Goal: a transverse strain of -0.73 % for LaTa2AgO7 (I-4m2), within 0.08 %, set by strain along [110] under uniaxial stress. All runs are PET-MAD-S 1.6 calculations in UPET. Permitted settings for the runs are -2, -1, +1 and +2 %. Intermediate values are not available.

Starting at -1 % gives 0.38 %. A crystal that is stretched in one direction usually shrinks across it. As the value is too high, +2 % is the next setting to try. It gives -0.72 %. This is close enough to -0.73 %. The search is complete.